### Tuning the ionisation energy of SiO2 (rutile) by thickness of a film with (100) faces

For SiO2 (rutile), we look for the thickness of a film with (100) faces that gives an ionisation energy of 8.608 eV within 0.010 eV, using RPBE calculations in SIESTA. We restrict the calculations to the settings 4.2, 6.3, 8.4 and 10.5 Å, since the setup admits no others.

Starting at 8.4 Å, we find 8.531 eV. Too low. A single run gives no direction, so we add a run at 10.5 Å, which yields 8.478 eV.

The value moves away from the target, so we reverse direction and run at 6.3 Å. We obtain 8.610 eV. This is close enough to the target of 8.608 eV, and the protocol ends after three runs.

The following table records each run in the sequence in which it takes place.

| thickness (Å) | ionisation energy (eV) |
|---|---|
| 8.4 | 8.531 |
| 10.5 | 8.478 |
| 6.3 | 8.610 |